We search 8 crystals of space group I-4 for a band gap of 4.333 eV, within 0.100 eV. The calculations use r2SCAN in VASP. One candidate is done at a time.

From earlier calculations, the volume per atom is known for every candidate. It is listed below.

```json
[
  {"candidate": "Al2CdSe4", "volume per atom (Å³)": 26.05},
  {"candidate": "ZnCdPb2As4", "volume per atom (Å³)": 28.30},
  {"candidate": "Cd2GeSnAs4", "volume per atom (Å³)": 26.84},
  {"candidate": "LiLaZrHfO6", "volume per atom (Å³)": 13.20},
  {"candidate": "Cu2ZnSnS4", "volume per atom (Å³)": 19.82},
  {"candidate": "Cu2HgSiTe4", "volume per atom (Å³)": 28.12},
  {"candidate": "GaInAg2Te4", "volume per atom (Å³)": 32.34},
  {"candidate": "Pb9C", "volume per atom (Å³)": 31.50}
]
```

Earlier results for crystals of space group I-4 show a trend. Those with a larger volume per atom mostly have a smaller band gap. This guides the choice. First candidate: GaInAg2Te4, giving 0.636 eV. The value falls short. The choice moves to a smaller volume per atom: Cu2ZnSnS4, at 19.82 Å³. It gives 0.506 eV. For Cu2ZnSnS4 the value went the wrong way. The rule of thumb failed here. The volume per atom is not the only factor. The search continues. Since the result is too low, the next candidate has a smaller volume per atom. This is LiLaZrHfO6, with 13.20 Å³. Its result: 4.307 eV. The tolerance is met, so this is the crystal we wanted.